It was to be determined which of 11 indium-doped crystals has a change in volume per atom of 4.12 % within 0.20 %. Candidates were calculated one after the other using VASP at the PBEsol level.

For each candidate, the distance to the site's neighbours was determined in earlier calculations. These values are listed in the following table.

\begin{tabular}{lrrr}
\hline
candidate & crystal structure & defect & mean distance to neighbours (Å) \\
\hline
Mg2SiO4 & spinel & In-doped, cell of 28 atoms & 2.02 \\
ZrSiC2 & R3m & In-doped, cell of 28 atoms & 2.29 \\
SnTe & rock salt & In-doped, cell of 32 atoms & 3.16 \\
GeSn3O8 & P2/m & In-doped, cell of 24 atoms & 2.13 \\
Li3Pb & Fm-3m & In-doped, cell of 32 atoms & 2.88 \\
Co3O4 & Fd-3m & In-doped, cell of 28 atoms & 2.12 \\
K2Hg2BiSb & P-6m2 & In-doped, cell of 24 atoms & 2.84 \\
Mo & bcc & In-doped, cell of 32 atoms & 2.80 \\
Cd2HgTe3 & Pm & In-doped, cell of 24 atoms & 2.86 \\
Al2Pt & antifluorite & In-doped, cell of 24 atoms & 2.65 \\
RbSn2P3O12 & R-3 & In-doped, cell of 36 atoms & 2.13 \\
\hline
\end{tabular}

For indium-doped crystals, it was found earlier that the change in volume per atom is mostly smaller where the distance to the site's neighbours is larger. This trend is used in selecting candidates. The search was started with In-doped Cd2HgTe3. Its change in volume per atom was found to be 1.47 %. The value falls short of the target. Accordingly, In-doped ZrSiC2, whose distance to the site's neighbours is smaller at 2.29 Å, was calculated next and yielded 2.84 %. A result below the target was obtained, so In-doped Mg2SiO4 was selected, having a smaller distance to the site's neighbours of 2.02 Å. The calculation gave 6.35 %. The value exceeds the target. Accordingly, In-doped GeSn3O8, whose distance to the site's neighbours is larger at 2.13 Å, was calculated next and yielded 1.57 %. A linear estimate from the last two results placed the target at a distance to the site's neighbours of about 2.07 Å. The nearest candidate left was In-doped Co3O4 (2.12 Å), which gave 4.14 %. This crystal meets the tolerance and is recorded as the result of the search, which required five runs.